### Adjusting biaxial strain in the (001) plane to reach a set mean nearest-neighbour distance for Sr2NbRuO6 (I4/m)

The biaxial strain in the (001) plane is sought at which Sr2NbRuO6 (I4/m) has a mean nearest-neighbour distance of 2.086 Å (tolerance 0.001 Å). Runs are done with PBEsol+D3(BJ)-ATM in the unnamed plane-wave code. The search is confined to -1.5, -0.75, 0, +0.75 and +1.5 %, since runs are possible at these settings only.

Starting at 0 %, the result is 2.098 Å. Status: the value is too high. It is known that stretching a crystal usually moves its atoms apart. Setting −0.75 % lies on the side this indicates, and its result is 2.090 Å. Not far enough yet. At −1.5 %, further along, the value is 2.083 Å. The search stops here without a result inside the tolerance. The target, 2.086 Å, falls between the values from the neighbouring settings −1.5 % and −0.75 %. Setting −1.5 % gives the closest value, 2.083 Å. By linear interpolation, the target would be reached at about −1.18 %.